You want to know what strain along [001] under uniaxial stress brings the density of PbTiO3 (P4mm) to 7.966 g/cm³, give or take 0.005 g/cm³. I find out with PBEsol in VASP. The available runs cover -1, -0.5, 0, +0.5 and +1 %, with nothing in between.

I start at 0 % and get 7.997 g/cm³. So far the value comes out too high. I choose +1 % next because stretching a crystal usually lowers its density, and it gives 7.947 g/cm³.

A straight line through the last two runs reaches the target at about +0.62 %. The nearest setting available is +0.5 %, and it gives 7.969 g/cm³. That is within the tolerance, and the search stops here.